Out of 9 crystals of the Cu3Au type, we want the one with a maximum atomic spin moment of 3.299 μB, within 0.100 μB. Candidates are calculated in turn with LDA, using SIESTA 5.4.2. The atoms sit where a prior PBE relaxation put them.

The table shows the density of states near the Fermi level of every candidate, taken from earlier calculations.

| candidate | DOS within 0.2 eV of the Fermi level (states/eV per atom) |
|---|---|
| VAg3 | 0.740 |
| VPt3 | 1.149 |
| VPd3 | 1.210 |
| NiPt3 | 1.695 |
| FeNi3 | 0.784 |
| FeCo3 | 1.227 |
| FePt3 | 1.167 |
| FePd3 | 0.872 |
| Ni3Pt | 1.755 |

In earlier results for crystals of the Cu3Au type, the maximum atomic spin moment was mostly smaller where the density of states near the Fermi level was higher. This tells us which candidate to try next. Starting with FeCo3, we get 2.512 μB. Since that is too low, we choose FePd3, with a lower density of states near the Fermi level of 0.872 states/eV per atom, and obtain 3.230 μB. So this crystal is the one we were looking for.